# A target elastic constant C44 among crystals that contain lead

Aim: among 12 crystals that contain lead, find one with an elastic constant C44 of 33.3 GPa, within 1.0 GPa. Candidates are calculated one by one with r2SCAN in GPAW.

From earlier calculations, the candidates have the following volumes per atom:

```
candidate                  volume per atom (Å³)
Pb3TeSeS (P3m1)                           30.05
TlPbI3 (cubic perovskite)                 49.54
Li3Pb (Fm-3m)                             18.64
NaPb3 (Cu3Au type)                        29.17
KPbBr3 (cubic perovskite)                 41.39
NaPb (P4/mmm)                             27.75
PbSe (rock salt)                          29.36
LiPd2Pb (Heusler)                         16.74
Rb2PbCl6 (Fm-3m)                          29.98
KPbCl3 (cubic perovskite)                 35.84
Li2TlPb (Heusler)                         21.40
CaPb3 (Cu3Au type)                        29.62
```

Earlier results for crystals that contain lead show that a larger volume per atom mostly goes with a lower elastic constant C44, which guides the choice.

1. First up is LiPd2Pb, at 39.9 GPa.
2. This is too high. The next candidate should have a larger volume per atom. Li2TlPb, at 21.40 Å³, gives 21.0 GPa.
3. From the last two results, a straight line points to a volume per atom near 18.37 Å³. Li3Pb is nearest among those left, with 18.64 Å³, and gives 34.0 GPa.

This crystal is the one the search was looking for.